Goal for Ti4Al4NiCu3 (Pm): find the biaxial strain in the (001) plane that gives a volume per atom of 14.68 Å³, to within 0.03 Å³. Runs are done in UPET at the PET-OMat-S level. The available settings are -1.5, -0.75, 0, +0.75 and +1.5 %, and no others can be run.

First run at 0 %: 14.55 Å³. Current value too low. As stretching a crystal usually gives it more volume, +0.75 % is the setting to try now. It gives 14.70 Å³. That is within the tolerance of the target, so the search stops here.